In this protocol the Young's modulus of 11 crystals that contain hafnium is calculated one crystal after the other with PET-OMat-S in UPET 0.3.1 until one of them reaches 78 GPa within 10 GPa. Earlier calculations provide the formation energy for every candidate, and these values are collected in the table below.

| candidate | structure | formation energy (eV/atom) |
|---|---|---|
| HfGaAu | half-Heusler | −0.501 |
| Zr3Hf | Cu3Au type | 0.046 |
| HfTi2CN2 | I4/mmm | −1.475 |
| Zr5HfC2N4 | Pm | −1.565 |
| HfVSi8C10 | Cm | −0.115 |
| HfTa2CrN4 | P3m1 | −0.827 |
| HfTiNbWN4 | P2/m | −1.111 |
| Hf2VMn4W | R-3m | −0.159 |
| HfTi2CN2 | P-3m1 | −1.523 |
| ZrHfAlN3 | P3m1 | −1.524 |
| Hf3Si3N8 | P-6 | −1.203 |

For crystals that contain hafnium, earlier results indicate that a higher formation energy mostly comes with a lower Young's modulus, so the next candidate is picked accordingly. The calculation for HfTi2CN2 (I4/mmm), the first candidate, yields 411 GPa. This is too high, so the next candidate should have a higher formation energy. We choose Zr3Hf, whose formation energy is 0.046 eV/atom, and obtain 85 GPa. With this value inside the tolerance, the crystal sought has been found, and the search ends after two runs.